**Which strain along [1-100] under uniaxial stress gives MoP (P6_3/mmc) the wanted volume per atom**

At which strain along [1-100] under uniaxial stress does the volume per atom of MoP (P6_3/mmc) reach 14.36 Å³, within 0.02 Å³? We answer this with PBEsol calculations in the unnamed plane-wave code. Calculations can be done at -3, -1.5, 0, +1.5 and +3 % only, which sets the resolution of the answer.

The search begins at 0 %, which gives 14.13 Å³.

The value so far is too low. Since stretching a crystal usually gives it more volume, the next run moves to +3 %. It gives 14.35 Å³.

The result is close enough to 14.36 Å³, and no further runs are needed.